Which of 12 crystals of space group F-43m has a Young's modulus of 129.8 GPa, within 6.0 GPa? The search answers this by calculating one candidate at a time with SevenNet-l3i5 in SevenNet. The following table gives the volume per atom of each candidate. The values come from earlier calculations.

```
candidate   volume per atom (Å³)
YCu4Au                     15.12
LiAlFe4Se8                 19.35
TiSiO4                     20.99
SiCO4                      13.49
ZnIn4CdO8                  13.91
CsRbTiCl6                  31.46
NbMnGaCo                   13.44
HfSiO4                     23.38
LiZr4CuS8                  20.87
SrScIr4                    18.16
BaSrZrTiO6                 13.84
ZrSiO4                     24.07
```

Among crystals of space group F-43m, a larger volume per atom mostly goes with a lower Young's modulus. The search uses this to pick candidates.

1. BaSrZrTiO6 is calculated first. It gives 205.0 GPa.
2. Too high a value calls for a larger volume per atom. The next candidate is TiSiO4, at 20.99 Å³. The result is 67.6 GPa.
3. By a straight line through the last two points, the target lies near a volume per atom of 17.75 Å³. Of the candidates left, SrScIr4 is closest, with 18.16 Å³. It yields 126.0 GPa.

The target of 129.8 GPa is reached within the tolerance. This crystal is the answer, found after three runs.